## Finding the biaxial strain in its plane that gives Mg2Cd2I5Cl3 (single layer) a chosen ionisation energy

The question is this. At which biaxial strain in its plane does the ionisation energy of Mg2Cd2I5Cl3 (single layer) reach 6.44 eV, within 0.01 eV? We answer it with calculations using LDA in SIESTA 5.4.2. The crystal structures were relaxed beforehand with PBEsol, a different method from the one used for these values. The choice is restricted. Runs are possible at 0, +1, +2 and +4 %, and not at values in between.

At 0 %, the starting point, the value comes out as 6.15 eV. The opening run, at one extreme of the settings, fell short of the target. Because of this, only settings on one side are left. We try +2 % next and obtain 6.31 eV. A linear estimate from the last two runs puts the target at about +3.6 %. The closest setting we can use is +4 %, and it gives 6.44 eV. We are now within the tolerance, and the search is complete.